## Volume per atom as the selection criterion among crystals that contain mercury

Which of 12 crystals that contain mercury has a volume per atom of 24.721 Å³, within 0.500 Å³? To answer this, PBE calculations in SIESTA 5.4.2 were run for one candidate at a time. The candidates and their known mean atomic masses are listed below.

```
candidate,structure,mean atomic mass (u)
Hg5TeSe3S,Imm2,140
NaScInHg,P4/nmm,96
BeHgS2,P4/mmm,68
Mn3HgSeS3,Pm,68
CaHgAs,P6_3/mmc,105
ZnHgTeSe,P3m1,118
MgZn5Hg2Te8,P3m1,111
Ba2HgO3,C2/c,87
HgCdTe2,P-4m2,142
MnHgS2,P-4m2,80
NaHgP,P4/nmm,85
CdHg5Se6,Pm,132
```

The search drew on earlier results for crystals that contain mercury, in which a higher mean atomic mass mostly coincided with a larger volume per atom.

1. For CdHg5Se6, the first candidate, the result was 31.283 Å³.
2. Since the value exceeded the target, NaScInHg was chosen for its lower mean atomic mass of 96 u. Its result was 23.003 Å³.
3. A straight line through the two latest results set the target near a mean atomic mass of 103 u, so CaHgAs, at 105 u, was calculated next. It gave 24.371 Å³.

The match was found here, after three runs.